### Maximum zone-centre phonon frequency without LO shift among crystals of space group R3m that contain germanium

Among 14 crystals of space group R3m that contain germanium, which has a maximum zone-centre phonon frequency without LO shift of 493.6 cm⁻¹, within 20.0 cm⁻¹? We calculate the maximum zone-centre phonon frequency without LO shift for one candidate after another with PBE in GPAW. Values of mean nearest-neighbour distance for the candidates, known from earlier calculations, are given in the table.

<table>
<tr><th>candidate</th><th>mean nearest-neighbour distance (Å)</th></tr>
<tr><td>GeSnSe2</td><td>2.7976</td></tr>
<tr><td>GeSnTeSe</td><td>2.8666</td></tr>
<tr><td>Ge3C</td><td>2.1492</td></tr>
<tr><td>ZnGeN2</td><td>1.8978</td></tr>
<tr><td>Si7Ge3</td><td>2.3902</td></tr>
<tr><td>GeSnS2</td><td>2.6799</td></tr>
<tr><td>GeSe</td><td>2.6732</td></tr>
<tr><td>SiGe3</td><td>2.4460</td></tr>
<tr><td>GeS</td><td>2.5580</td></tr>
<tr><td>GeTe</td><td>2.8473</td></tr>
<tr><td>Si3Ge</td><td>2.3835</td></tr>
<tr><td>Si3Ge7</td><td>2.4364</td></tr>
<tr><td>Li2AlGaGe2</td><td>2.6091</td></tr>
<tr><td>GeSnTe2</td><td>2.9710</td></tr>
</table>

Earlier results for crystals of space group R3m that contain germanium show that those with a larger mean nearest-neighbour distance mostly have a lower maximum zone-centre phonon frequency without LO shift. This guides the choice of the next candidate. For GeS, the first candidate, the calculation gives 201.9 cm⁻¹. The result is below target, so a smaller mean nearest-neighbour distance is called for. Ge3C has 2.1492 Å and comes out at 608.9 cm⁻¹. From the last two results, a linear estimate gives a mean nearest-neighbour distance of roughly 2.2650 Å. Among the candidates left, Si3Ge is nearest with 2.3835 Å. The result is 481.7 cm⁻¹. This crystal is the one sought, and the search ends.